Calculations with r2SCAN in the unnamed plane-wave code, made for one candidate at a time, are used to identify which of 12 films with (11-20) faces that contain sulfur has an ionisation energy of 6.224 eV, within 0.060 eV. The calculations start from structures previously relaxed with PBEsol.

Known from earlier calculations, the band gap of the candidates is as follows.

```
candidate          crystal structure    film  band gap (eV)
Pb5TeSeS3(11-20)                 R3m   8.6 Å            1.4
Zn2Cd2TeS3(11-20)               P3m1   4.0 Å            3.1
Zn4Se3S(11-20)                   R3m   5.9 Å            2.4
ZnS(11-20)                    P6_3mc   3.8 Å            3.5
Mg2Zn3S5(11-20)                  R3m   7.7 Å            3.4
Cd4As2S(11-20)                  P3m1   6.7 Å            1.4
AlAgS2(11-20)                   P3m1   5.2 Å            1.3
MgZn4Se4S(11-20)                 R3m   8.0 Å            2.7
MgZn2CdS4(11-20)                P3m1   5.9 Å            3.0
ZnHgSeS(11-20)                   R3m   4.1 Å            2.1
Zn4CdS5(11-20)                   R3m   5.8 Å            2.7
Pb3TeSeS(11-20)                 P3m1  10.9 Å            0.8
```

For films with (11-20) faces that contain sulfur, earlier results indicate that the ionisation energy is mostly higher where the band gap is larger. This trend guides the choice. Calculation begins with Zn4Se3S(11-20), which gives 5.985 eV. A larger band gap is needed after this low result, and Zn4CdS5(11-20), at 2.7 eV, is calculated next, giving 6.201 eV. Since its value falls within the tolerance, this crystal is the one sought.